We look for a crystal among 10 crystals of space group R-3c that contain oxygen whose minimum direct gap is 4.992 eV, to within 0.100 eV. Each candidate is calculated separately with HSE06@PBE, using GPAW 26.7.0. All structures come from a preceding relaxation carried out with r2SCAN. The following table gives the known mean atomic mass of the candidates.

```
candidate  mean atomic mass (u)
ZnSiO3                       28
Lu2O3                        80
Cs6Br4O                     103
CaCO3                        20
CaGeO3                       32
AgNO3                        34
Ba4PdO6                      68
CaSiO3                       23
Rb6Br4O                      77
LuAsO3                       60
```

Among crystals of space group R-3c that contain oxygen, a higher mean atomic mass mostly goes with a smaller minimum direct gap, as earlier results show. We use this to choose which candidate to calculate.

1. We begin with CaSiO3. Result: 5.606 eV.
2. That is too high, so a crystal with a higher mean atomic mass is next: CaGeO3, with a mean atomic mass of 32 u. It gives 4.667 eV.
3. From a linear estimate through the two most recent results, the target should lie at a mean atomic mass of about 29 u. The next candidate is ZnSiO3, with 28 u, and it gives 4.979 eV.

This value matches the target of 4.992 eV, so the crystal is the one sought, and we stop here.